We have been determining, by calculation with PBE in VASP, which share of Cl replaced by Br gives Cs2InBiCl6 (Fm-3m) a lattice parameter a of 11.886 Å to within 0.030 Å. Only the settings 0, 16.7, 83.3 and 100 % were available for runs, and no values between them have been computed.

A first run at 100 % yielded 11.970 Å.
Since the first result was too high and had come from a setting at the edge of the range, every remaining candidate lay on a single side of it. The search moved to 16.7 %, and this run gave 11.595 Å.
A straight line through the last two runs reaches the target at about 81 %. The nearest available setting is 83.3 %, and the run there gave 11.890 Å.
That is close enough to the target of 11.886 Å, and no further runs were needed.